This protocol describes a search through 15 crystals of space group Pm-3m for a minimum direct gap of 1.36 eV, within 0.10 eV. The candidates are calculated one by one with ABINIT 10.8.3 at the PBE level. The following table gives, for each candidate, the mean nearest-neighbour distance as found in earlier calculations.

| candidate | mean nearest-neighbour distance (Å) |
|---|---|
| Mg3SbH3 | 2.625 |
| Na3IO | 2.565 |
| Mg3H3N | 2.111 |
| Ca3AsN | 2.577 |
| K3AuO | 2.882 |
| Mg3ZnO4 | 2.137 |
| Mg3AsH3 | 2.468 |
| Na3BrO | 2.495 |
| Na3ClO | 2.456 |
| ScAl3N4 | 2.108 |
| Mg3BiH3 | 2.670 |
| Ca3PN | 2.553 |
| YAl3N4 | 2.194 |
| Li4Br3Cl | 2.715 |
| Ca3BiN | 2.658 |

Previous results for crystals of space group Pm-3m suggest a rule we can use here: a larger mean nearest-neighbour distance mostly comes with a smaller minimum direct gap. We pick candidates accordingly.

The first candidate is ScAl3N4. Its minimum direct gap comes out as 2.12 eV.

Too high. The next candidate should have a larger mean nearest-neighbour distance, so we take YAl3N4, whose mean nearest-neighbour distance is 2.194 Å. Result: 1.40 eV.

This crystal is therefore the one we were looking for, and the search ends after two runs.